Among 12 crystals that contain niobium, a crystal with a mean nearest-neighbour distance of 1.9695 Å, within 0.0300 Å, was sought by calculating the mean nearest-neighbour distance of one candidate after another with PBEsol in VASP.

The candidates are listed below together with their known mean atomic masses.

| candidate | structure | mean atomic mass (u) |
|---|---|---|
| Nb2GaRh | Pmmm | 89.6 |
| Ba3Sr2Ta2Nb2O15 | P3m1 | 57.3 |
| Nb3V | Fm-3m | 82.4 |
| HfNbO4 | P2_1/m | 55.9 |
| NbRe3 | P4/mmm | 162.9 |
| Ta2NbWP4 | P3m1 | 95.3 |
| MgNb2 | P6_3/mmc | 70.0 |
| Li2NbVO6 | P4/m | 25.4 |
| Zr2TiNbN4 | Pmmm | 47.4 |
| NbPbC2 | P-3m1 | 81.0 |
| NbAlC | P4/nmm | 44.0 |
| TaNb5N6 | P-6 | 60.8 |

Among crystals that contain niobium, a higher mean atomic mass has in earlier results mostly gone with a larger mean nearest-neighbour distance, which served as a guide in choosing the next candidate. Starting with NbAlC, the calculation gives a mean nearest-neighbour distance of 2.0760 Å. As the value is above the target, Li2NbVO6 is chosen next for its lower mean atomic mass of 25.4 u, and it gives 1.9657 Å. Its result meets the target of 1.9695 Å within the tolerance, which identifies it as the crystal sought.